We look for the thickness of a film with (110) faces that gives ZnSiP2 (I-42d) a mean nearest-neighbour distance of 2.261 Å, within 0.002 Å, using SevenNet-0 calculations in SevenNet. The available runs cover 5.7, 9.6, 13.4 and 17.2 Å and nothing in between.

We start at 13.4 Å and obtain 2.269 Å. That is too high, and a single run does not show which way to go, so a second run follows at 17.2 Å. It gives 2.275 Å. That step went the wrong way, so the next run lies on the other side, at 5.7 Å. It gives 2.240 Å. The results at 5.7 Å and 13.4 Å bracket the target. A run at 9.6 Å, between them, yields 2.260 Å. This is within tolerance, so 9.6 Å is the answer, giving 2.260 Å after four runs.